At what biaxial strain in the (0001) plane does Zn2CdHgS4 (P3m1) reach a mean nearest-neighbour distance of 2.383 Å, to within 0.001 Å? To find out, we run Stillinger-Weber calculations in LAMMPS at several settings. Only the following settings are available for runs: -3, -2, -1 and 0 %.

At −1 %, the first calculation comes out at 2.394 Å. We know that stretching a crystal usually moves its atoms apart. With the current value too high, the workflow steps to −2 % and obtains 2.388 Å. A straight line through the last two runs reaches the target at about −2.8 %. The nearest available setting is −3 %, which gives 2.383 Å. Since the value is within the tolerance, the workflow stops at this point.